To find the biaxial strain in the (001) plane for which the density of SiGeSnN4 (Cm) is 6.12 g/cm³ (within 0.01 g/cm³), I ran a series of PET-OMat-S+D3(BJ) calculations in UPET 0.3.1. Only -1, -0.5, 0, +0.5 and +1 % can be used as settings.

At 0 %, the first calculation yields 6.23 g/cm³. At this point the result was too high. It is known that stretching a crystal usually lowers its density, so the next run used +0.5 % and gave 6.18 g/cm³.

A linear estimate from the last two points gives about +1.10 %, so I chose the nearest available setting, +1 %. This yields 6.12 g/cm³. The value is within the tolerance, so the search was complete after three runs.